# ZrFe2Si2 (I4/mmm): finding the biaxial strain in the (001) plane that gives the wanted density

Question: at which biaxial strain in the (001) plane does the density of ZrFe2Si2 (I4/mmm) reach 6.197 g/cm³, within 0.020 g/cm³? Calculations with rev-vdW-DF2 in CP2K are used to find out. Calculations are limited to -2.4, -1.2, 0, +1.2 and +2.4 %.

Beginning with 0 %, the value comes out at 6.271 g/cm³.

Current value too high. As stretching a crystal usually lowers its density, +1.2 % is the setting to try now. It gives 6.196 g/cm³.

Target reached, and the search ends after two runs.